At what biaxial strain in the (100) plane would the minimum direct gap of Ta2O5 (Cmmm) reach 2.510 eV, within 0.010 eV? Calculations with vdW-DF-cx in SIESTA were used to find out. Only a fixed set of settings was available for the simulations: 0, +1.2, +2.4 and +3.6 %.

Starting at 0 %, the calculation returned 2.700 eV. An extreme setting opened the search and produced a value above the target. The next step therefore went the only way left, to +1.2 %, where the result was 2.643 eV. A straight line through the last two runs reached the target at about +4.0 %. The nearest available setting was +3.6 %, which gave 2.504 eV. That settled it. The result lay within the tolerance, and three runs had been enough.

For reference, the runs appear below in the sequence in which they were performed.

```
strain (%)  minimum direct gap (eV)
0                             2.700
1.2                           2.643
3.6                           2.504
```